Task: find the pressure that brings the density of Ag2I3 (R-3c) to 6.37 g/cm³. The result may deviate by 0.04 g/cm³. We compute with r2SCAN in VASP. We can run the calculation at 0, 1.5, 3 and 4.5 GPa, and at no other setting.

First run: at 0 GPa, the value is 6.14 g/cm³. The value so far is too low. We know that pressure raises the density. The next setting is therefore 3 GPa. It gives 6.63 g/cm³.

The linear estimate from the last two runs is about 1.4 GPa. We run the nearest setting, 1.5 GPa. The result is 6.40 g/cm³. This matches the target of 6.37 g/cm³ within the tolerance. The search ends after three runs.